# Pressure and the mean nearest-neighbour distance of Cd4Te2SeS (Pm)

The aim of this series of runs is to find the pressure at which the mean nearest-neighbour distance of Cd4Te2SeS (Pm) reaches 2.58 Å, within 0.01 Å. Each run is an r2SCAN+D3(BJ) calculation in the unnamed plane-wave code. The settings available for runs are 0, 1, 2 and 4 GPa, and each run uses exactly one of them.

The first run, at 0 GPa, gives 2.64 Å.

The result up to here was too high. Given that pressure usually brings the atoms closer together, the appropriate next setting was 1 GPa, and it gave 2.62 Å.

The previous step was in the right direction but too small. A run further on, at 2 GPa, returns 2.60 Å.

Since the last change helped but did not go far enough, the next calculation is placed at 4 GPa, beyond the previous setting. It gives 2.58 Å.

This is within the tolerance of the target, so the search ended here after four runs.